Picking one crystal from crystals of space group R-3m by its transverse speed of sound

This search goes through 14 crystals of space group R-3m, one at a time, until one shows a transverse speed of sound of 1.839 km/s within 0.100 km/s. Method: PET-MAD-S 1.6 in UPET.

For guidance, the known mean atomic mass of all candidates:

| candidate | mean atomic mass (u) |
|---|---|
| Zr3PtS8 | 60 |
| AuSn | 158 |
| Zr2HfTi2N5 | 53 |
| HfGe5N8 | 47 |
| TiNbSi2 | 49 |
| Sr2NF | 52 |
| SiGe5N8 | 36 |
| SrZrSb2 | 106 |
| YGaN2 | 47 |
| Zr2Nb3N5 | 53 |
| MgGeN2 | 31 |
| GeSnS2 | 64 |
| TaMoSi2 | 83 |
| Ge3Sn3N8 | 49 |

The choice follows earlier results for crystals of space group R-3m: those with a higher mean atomic mass mostly have a lower transverse speed of sound.

1. First candidate: Sr2NF, with a transverse speed of sound of 3.022 km/s.
2. Since the value is too high, TaMoSi2 is tried next for its higher mean atomic mass of 83 u. It gives 2.695 km/s.
3. The value lies above the target. A higher mean atomic mass is called for, and SrZrSb2, at 106 u, gives 2.301 km/s.
4. That is too high, so the next candidate should have a higher mean atomic mass: AuSn, with 158 u, which gives 1.000 km/s.

Nothing found after four runs. Going by the results and the search rule, the mean atomic mass sought lies between 106 u and 158 u. No remaining candidate sits in that interval. The nearest result was that of SrZrSb2, 2.301 km/s.